## Searching over pressure for a target Drude plasma energy in Cr (bcc)

At which pressure does the Drude plasma energy of Cr (bcc) come to 7.459 eV, within 0.010 eV? I answered this with PBEsol calculations in Elk. Runs can be done at 0, 3, 6 and 9 GPa and at no other setting.

The search began at 9 GPa, with a result of 7.544 eV.

Starting from the extreme setting gave a result above the target, so there was only one direction left to go. I moved to 6 GPa, and the result was 7.461 eV. Since this lies within the tolerance, no further runs were needed. The search took two runs in total.